The biaxial strain in the (0001) plane at which the volume per atom of Ge2PbTe3 (P-3m1) comes to 29.454 Å³, within 0.030 Å³, is sought. Calculations were performed with PBE in GPAW. No settings other than -0.5, 0, +0.5 and +1 % were considered in the calculations.

The search is started at 0 %, where 29.628 Å³ is obtained.

The next run used -0.5 %, which gave 29.453 Å³. This setting was chosen on the side indicated by physics, since stretching a crystal usually gives it more volume and the preceding value was too high.

The deviation from the target is within the tolerance. The search was therefore closed.

An interpolation between the runs gives about -0.497 % for exactly 29.454 Å³.